### Setting the band gap of BaTiO3 (R3m) by varying the biaxial strain in the (11-20) plane

Which biaxial strain in the (11-20) plane gives BaTiO3 (R3m) a band gap of 1.95 eV, allowing 0.01 eV? The answer comes from calculations with LDA, run in GPAW 26.7.0. Runs can only be done at -1.6, -0.8, 0, +0.8 and +1.6 %. Nothing in between is available.

The search begins at 0 %, with a result of 2.12 eV. The value is above the target. To find the direction, a second run is made at +1.6 %, giving 2.22 eV. Wrong direction: the next setting is -0.8 %, on the opposite side, and it yields 1.98 eV. The value moved toward the target without reaching it. Going further, to -1.6 %, gives 1.95 eV. This meets the tolerance, which ends the search after four runs.

All runs from this section appear below in the order of calculation.

\begin{tabular}{lr}
\hline
strain (\%) & band gap (eV) \\
\hline
0 & 2.12 \\
1.6 & 2.22 \\
-0.8 & 1.98 \\
-1.6 & 1.95 \\
\hline
\end{tabular}